Consider 14 crystals that contain copper. Using r2SCAN in VASP, we calculate the mean nearest-neighbour distance candidate by candidate until one reaches 2.50 Å within 0.03 Å. The table below gives the mean atomic mass of each candidate, which is known in advance.

| candidate | structure | mean atomic mass (u) |
|---|---|---|
| CuSi2SnO6 | C2/c | 33.44 |
| Zn2Ni5Cu | I4/mmm | 60.97 |
| Cu3SbS4 | I-42m | 55.08 |
| InCu6Sn | P4/mmm | 76.85 |
| Cd3Cu4O7 | Imm2 | 50.24 |
| Sr2CuSO6 | I4/m | 36.68 |
| ZrZnCu2Se4 | Aem2 | 74.95 |
| ZnCu2PbS4 | Pmn2_1 | 65.99 |
| AlCu2 | I4/mmm | 51.36 |
| CuAgGeS3 | Cm | 56.70 |
| Ba3Cu | Cmmm | 118.88 |
| CuAg3Ge2S6 | P1 | 60.40 |
| CuAuSn2 | P3m1 | 124.48 |
| CuS | zinc blende | 47.80 |

For crystals that contain copper, earlier results indicate that mean atomic mass and mean nearest-neighbour distance mostly rise together: those with a higher mean atomic mass tend to have a larger mean nearest-neighbour distance. We let this steer the search. The first candidate is Ba3Cu, and its mean nearest-neighbour distance comes out as 3.21 Å. The value lies above the target, so the next candidate should have a lower mean atomic mass. We take Zn2Ni5Cu, with 60.97 u, and obtain 2.50 Å. We have therefore found the crystal we were looking for, after two runs in total.